**The density of crystals of space group P2_1/m: selecting a candidate with a desired value**

Among 12 crystals of space group P2_1/m, a crystal is sought with a density of 2.79 g/cm³, within a tolerance of 0.30 g/cm³. The density of each candidate is calculated in turn with PET-OMat-S, using UPET.

The following table lists the candidates together with their known mean atomic mass.

| candidate | mean atomic mass (u) |
|---|---|
| K6InAs3 | 57.42 |
| Ge3P2N2 | 43.98 |
| ZrHfRuN3 | 68.80 |
| Co3NiSi2 | 48.61 |
| ZrSi2N4 | 29.06 |
| TaNbC | 95.29 |
| Ti2SiGe | 49.11 |
| Si3P2N2 | 24.89 |
| Sn3P2N2 | 63.73 |
| Sc3BN4 | 25.21 |
| NiIrGe2 | 99.04 |
| RuRe3 | 164.93 |

Among crystals of space group P2_1/m, a higher mean atomic mass has in earlier results mostly gone together with a higher density. The search draws on this tendency.

1. The search begins with Sc3BN4, whose density is calculated to be 3.63 g/cm³.
2. This result is too high, so a crystal with a lower mean atomic mass is taken next: Si3P2N2, with a mean atomic mass of 24.89 u. It gives 2.78 g/cm³.

With this value, the crystal meets the target of 2.79 g/cm³ and the search is complete after two runs.